This search goes through 9 crystals that contain oxygen to find one with a mean nearest-neighbour distance of 2.1322 Å, within 0.0100 Å. The mean nearest-neighbour distance is calculated for one candidate at a time, using CHGNet 0.3.0 in the chgnet package. We already have the mean atomic mass for each candidate, so we list it here:

| candidate | mean atomic mass (u) |
|---|---|
| AlIn2Cu3O6 (C2/m) | 45 |
| BaSb2O6 (P-31m) | 53 |
| KSn2BiO6 (P4/mmm) | 58 |
| Nb3MoO6 (R3) | 47 |
| Sr2VInO6 (Fm-3m) | 44 |
| TaWO5 (Amm2) | 64 |
| BaSrHf2O6 (Fm-3m) | 68 |
| Cu4O3 (I4_1/amd) | 43 |
| Ba2Ti2Fe2As4O (I4/mmm) | 73 |

The choice is guided by a trend seen in earlier results for crystals that contain oxygen: the ones with a higher mean atomic mass mostly have a larger mean nearest-neighbour distance.

Our first calculation is for Ba2Ti2Fe2As4O. The result is 2.5120 Å. To bring the value down, we choose a crystal with a lower mean atomic mass, namely AlIn2Cu3O6 (45 u). The result is 1.9140 Å. A linear estimate based on the last two results lands at a mean atomic mass of about 55 u. The nearest remaining candidate, BaSb2O6 (53 u), gives 2.1035 Å. Drawing a straight line through the last two points, the target should be near a mean atomic mass of 54 u. We take KSn2BiO6 (58 u), the nearest one left, and get 2.2087 Å. After four runs, the search ends without a hit. The results and the search rule point to a mean atomic mass between 53 u and 58 u for the crystal we are after, and no candidate left on the list sits there. Closest result: BaSb2O6, with 2.1035 Å.